We are given 9 crystals of space group Pnma and wish to find one whose net spin moment per atom outside the frozen 4f shells lies within 0.20 μB of 3.85 μB. The net spin moment per atom outside the frozen 4f shells is computed for a single candidate at a time, with PBE+U in VASP 6.6.1. From earlier calculations, the volume per atom of each candidate is already known, as listed below.

```
candidate  volume per atom (Å³)
NdFeO3                     12.2
HoCrO3                     11.3
NdEuMgP3                   23.6
EuTb2Pd3                   23.9
Gd2DyPt                    28.5
EuTmMnC2                   16.3
Gd2ErNi                    26.5
DyCoO3                     10.5
HoVO3                      11.6
```

In earlier results for crystals of space group Pnma, those with a larger volume per atom have mostly had a larger net spin moment per atom outside the frozen 4f shells, so we choose candidates with this in mind.

For the first candidate, EuTmMnC2, we obtain a net spin moment per atom outside the frozen 4f shells of 1.35 μB.

Since the value is too low, we choose Gd2DyPt, with a larger volume per atom of 28.5 Å³, and obtain 3.80 μB.

This crystal is therefore the one we wanted, found after two runs.